Finding the share of N replaced by As that gives BN (zinc blende) a chosen maximum zone-centre vibration frequency

The question: at which share of N replaced by As does the maximum zone-centre vibration frequency of BN (zinc blende) reach 747.6 cm⁻¹, within 20.0 cm⁻¹? Calculations with LDA in VASP answer it. Runs are available only at 0, 25, 50, 75 and 100 %.

The search starts at 0 %, which gives 1165.3 cm⁻¹. The first run used an extreme setting. Its value is too high. Only settings on one side remain. The next run uses 25 %. It gives 1150.0 cm⁻¹. The value moved toward the target but did not reach it. We continue to 50 %, which gives 953.3 cm⁻¹. Draw a straight line through the last two results. It meets the target near 76 %. We run the nearest setting, 75 %, and get 819.0 cm⁻¹. The last two runs define a straight line. That line hits the target at roughly 88 %. The run at 100 %, the nearest setting, gives 739.3 cm⁻¹. This meets the target within the tolerance. The search took five runs.